The aim is to find the biaxial strain in the (001) plane at which CoNi2IrSi4 (Pm) has a strain normal to the plane of 3.0 % to within 0.3 %. Each run is a MACE-MPA-0 calculation in MACE 0.3.16. Runs are restricted to -3, -1.5, +1.5 and +3 %, with no intermediate settings possible.

Starting from +3 % gives −2.9 %. The search moves to +1.5 %, because the value is too low and a crystal that is stretched in a plane usually gets thinner across it. The result there is −1.5 %. A straight line through the last two runs reaches the target at about −3.3 %. The nearest available setting is −3 %, which gives 3.2 %. That matches the target of 3.0 % within the tolerance, and the search stops here.